We determine the strain along [100] under uniaxial stress at which the uniaxial stress of TiNbN2 (P4/mmm) reaches -5.10 GPa within 0.70 GPa, using PBE calculations in Quantum ESPRESSO. The accessible settings are limited to -2, -1, +1 and +2 %.

Initially, at -2 %, the value is -6.41 GPa. Because more stretching needs more tensile stress, a result that is too low points to +1 % as the next setting. This run gives 2.75 GPa. The target lies between the results at -2 % and +1 %, so -1 % is next. It gives -2.90 GPa. No setting meets the tolerance. The target of -5.10 GPa lies between the results for the neighbouring settings -2 % and -1 %, yet neither is close enough. The closest is -2 %, with -6.41 GPa. A straight line between the two results reaches the target at about -1.6 %.

All runs described above are listed below in the order in which they were performed.

| strain (%) | uniaxial stress (GPa) |
|---|---|
| -2 | -6.41 |
| 1 | 2.75 |
| -1 | -2.90 |